## Screening crystals that contain cadmium for a chosen band gap

The task is to find, among 9 crystals that contain cadmium, a crystal with a band gap of 1.4 eV, give or take 0.1 eV. We compute the candidates one by one with PW91 in PySCF. Before the calculations, the structures were relaxed with PBEsol. Known values of the mean atomic mass for the candidates:

```
candidate	structure	mean atomic mass (u)
CdZnS2	P3m1	60
HgCdSe2	P3m1	118
Zn3CdS4	P3m1	55
CdAs2O6	P-31m	40
CdHgS2	P3m1	94
CdS	zinc blende	72
ZnCdSi2O6	R3	33
Mg3Cd	Cu3Au type	46
CdCoO3	cubic perovskite	44
```

Among crystals that contain cadmium, mean atomic mass and band gap mostly move in opposite directions: a higher mean atomic mass tends to mean a smaller band gap. This guides our choice.

We calculate Zn3CdS4 first and get 1.6 eV.

Since the result is too high, the next candidate has a higher mean atomic mass: CdZnS2, at 60 u, giving 1.4 eV.

This crystal is the one we were looking for.